Our goal here: a density of 6.562 g/cm³ for BaZr2PbO6 (Amm2), within 0.020 g/cm³, by choosing the right biaxial strain in the (001) plane. All runs are done with MACE-MPA-0+D3(BJ) in MACE 0.3.16. The available settings are 0, +1.5, +3 and +4.5 %. Nothing in between can be computed.

Our starting point is 0 %, with a result of 6.865 g/cm³. A value that is too high has to be corrected, and because stretching a crystal usually lowers its density, the correction means going to +1.5 %. That run gives 6.746 g/cm³.

Fitting a straight line to the last two points gives about +3.8 %. The closest setting we can use is +4.5 %, with a result of 6.510 g/cm³. The runs at +1.5 % and +4.5 % bracket the target. We go to +3 %, between them, and get 6.628 g/cm³. No available setting hits the target. The settings +3 % and +4.5 % are neighbours, and 6.562 g/cm³ falls between their results without either coming close enough. The best we have is +4.5 %, which gives 6.510 g/cm³. Interpolating linearly between them, the target would be reached at about +3.8 %.